Shear strain between [11-20] and [1-100] as a control parameter for the minimum direct gap of SiC (wurtzite)

The target is a minimum direct gap of 5.237 eV for SiC (wurtzite), with an accepted deviation of 0.020 eV. The required shear strain between [11-20] and [1-100] is found from a series of DD-RSH-CAM calculations in VASP. The crystal structures used here had been relaxed beforehand with r2SCAN. Calculations can be performed only at 0, +2.25, +4.5 and +6.75 %.

The first run is made at +4.5 % and gives 5.194 eV. As the value falls short of the target and the direction of change is not yet known, a further run at +2.25 % is carried out. It yields 5.292 eV. No setting meets the tolerance. The target of 5.237 eV lies between the results for the neighbouring settings +2.25 % and +4.5 %, but neither result is close enough. The closest is +4.5 %, with 5.194 eV. A straight line between the two results reaches the target at about +3.5 %.